Among 12 crystals of space group Cmmm, a crystal with a density of states near the Fermi level of 0.47 states/eV per atom, within 0.04 states/eV per atom, was sought. Candidates were calculated one after another with r2SCAN+rVV10 in VASP. Structural relaxation had been carried out earlier with a different method, PBEsol.

For all candidates, the mean atomic mass had been known in advance:

| candidate | mean atomic mass (u) |
|---|---|
| La3Ge7 | 93 |
| TaNbO4 | 56 |
| Fe2CoRh | 68 |
| Al3Pt | 69 |
| Mn2AlB2 | 32 |
| HfTiN | 80 |
| CoCu | 61 |
| NbSnO4 | 46 |
| CrPt5 | 171 |
| CuRh | 83 |
| CuIr | 128 |
| LaIn2Ni | 107 |

The choice of candidates followed earlier results for crystals of space group Cmmm, in which a higher mean atomic mass mostly came with a higher density of states near the Fermi level. The search started with CoCu, for which the result was 0.63 states/eV per atom. A result that high called for a lower mean atomic mass. The next candidate, NbSnO4, with a mean atomic mass of 46 u, gave 0.24 states/eV per atom. Following a straight line through the two latest results, the target lay at a mean atomic mass of about 55 u. TaNbO4, at 56 u, was the nearest of those left and gave 0.44 states/eV per atom. This crystal was the one sought, and no further candidates were examined.